Longitudinal speed of sound of ZrHfCo4Si4 (Cmmm) as a function of share of Si replaced by Ge

The aim of this series of runs is to find the share of Si replaced by Ge at which the longitudinal speed of sound of ZrHfCo4Si4 (Cmmm) reaches 5.53 km/s, within 0.04 km/s. Each run is a MACE-MPA-0 calculation in MACE. The settings available for runs are 25, 50, 75 and 100 %, and each run uses exactly one of them.

A first calculation at 25 % returns 6.16 km/s.

The search began at one end of the settings, where the result turned out too high. Only one direction was left open after that, and the following run, at 50 %, gave 5.78 km/s.

According to a linear estimate based on the last two runs, the target is reached at about 66 %. The nearest available setting is 75 %, where the result is 5.56 km/s.

The result falls within the tolerance around the target 5.53 km/s, which ended the search after three runs.